We searched 9 crystals that contain nitrogen for a minimum direct gap of 4.5 eV (tolerance 0.1 eV), calculating one candidate after another with LDA in SIESTA. The mean nearest-neighbour distance of each candidate is already known from earlier calculations:

| candidate | mean nearest-neighbour distance (Å) |
|---|---|
| ZrRuN2 (C2/m) | 2.1293 |
| Ga2InN3 (P-3m1) | 2.1507 |
| HfTiN2Cl2 (Pmm2) | 2.1760 |
| AlIn4N5 (R3m) | 2.0630 |
| BN (R3m) | 1.4469 |
| GaB2N3 (P3m1) | 1.6170 |
| GaBN2 (P-6m2) | 1.6848 |
| GaAlN2 (Pmn2_1) | 1.8883 |
| YSc2InN4 (P2/m) | 2.2575 |

Going by earlier results for crystals that contain nitrogen, candidates with a larger mean nearest-neighbour distance should mostly have a smaller minimum direct gap, so the choice is made on that basis.

1. For HfTiN2Cl2, the first candidate, the minimum direct gap is 0.9 eV.
2. Below the target, hence a smaller mean nearest-neighbour distance: BN, with 1.4469 Å, gives 4.5 eV.

At 4.5 eV, BN meets the target, and the search needed two runs.